For 12 crystals of space group I-4m2 that contain tin, PBEsol calculations in VASP determine the bulk modulus one crystal at a time until one matches 65 GPa within 6 GPa. The table below shows the formation energy of each candidate, as found in earlier calculations.

```
candidate  formation energy (eV/atom)
SnSiO4                          -2.08
CuAg2Sn                          0.03
HfGe2SnO8                       -2.18
Si3GeSn2                         0.13
TiSi2SnO8                       -2.56
Si4SnC5                          0.01
SiGeSn2O8                       -1.91
Si9Sn                            0.06
ZrSi2SnO8                       -2.73
Si4GeSn                          0.08
Si2Sn                            0.14
AlSnBrN2                        -0.25
```

For crystals of space group I-4m2 that contain tin, earlier results link a higher formation energy to a lower bulk modulus in most cases, and the choice of the next candidate follows this trend. The search begins with ZrSi2SnO8, which gives 209 GPa. To bring the value down, the next candidate is Si4GeSn, with a higher formation energy of 0.08 eV/atom. It gives 77 GPa. The result exceeds the target. We pick Si2Sn, with a higher formation energy of 0.14 eV/atom, and obtain 70 GPa. That matches the target of 65 GPa within the tolerance, and the search ends after three runs.